Here it is shown how the biaxial strain in the (001) plane can be found at which the volume per atom of SnO2 (rutile) equals 12.461 Å³ to within 0.030 Å³. Each run is a calculation with MACE-MPA-0 in MACE 0.3.16. Runs are restricted to a fixed set of settings, namely -1, 0, +1 and +2 %.

At 0 %, the first run gives 12.534 Å³.

So far the result is too high. It is known that stretching a crystal usually gives it more volume. Accordingly, -1 % is tried next, and 12.378 Å³ is obtained. For the target of 12.461 Å³, the two neighbouring settings -1 % and 0 % bracket the value, but each misses it by more than the tolerance. The closest result is therefore taken: 12.534 Å³, obtained with 0 %. A linear estimate places the target at about -0.5 %.